The aim was to find which of 10 crystals of space group Pm had a volume per atom of 24.7 Å³, within 0.6 Å³. The volume per atom was calculated with PET-OMat-S in UPET 0.3.1, one candidate at a time. For all candidates, the mean atomic mass had been known in advance:

```
candidate       mean atomic mass (u)
Sr2AlGaSi2H2                    41.3
Al5NiCuRu3                      56.0
NaScBi2Sb2                     121.6
ZrNb3Si4                        60.3
TiPdPt2Si3Ge                    87.7
HfTi7Si8                        46.1
Si3Ge3N8                        29.6
SbAs3                           86.6
Al3Ga4InSb4As4                  78.8
Al4Ga3BN8                       27.5
```

Since earlier results for crystals of space group Pm had mostly paired a higher mean atomic mass with a larger volume per atom, this relation was used to pick the next candidate.

The search started with Al4Ga3BN8, for which the result was 10.5 Å³.

The result fell short of the target, and SbAs3, whose mean atomic mass was 86.6 u, was chosen for its higher mean atomic mass. It gave 24.8 Å³.

This was the crystal that had been looked for, and the search ended.